We look for the pressure at which the Debye temperature of ScN (rock salt) reaches 931 K within 2 K, and answer this with PET-OMAD-S calculations in UPET. The available settings are 0, 1.5, 3 and 6 GPa, and no others.

The first run, at 0 GPa, gives 896 K. A first result below the target at the outermost setting leaves only one direction open. The search therefore turns to 3 GPa and finds 912 K. Drawing a straight line through the last two results, we expect the target at about 6.6 GPa. The nearest setting, 6 GPa, yields 931 K. The result meets the target within the tolerance, and the search stops after three runs.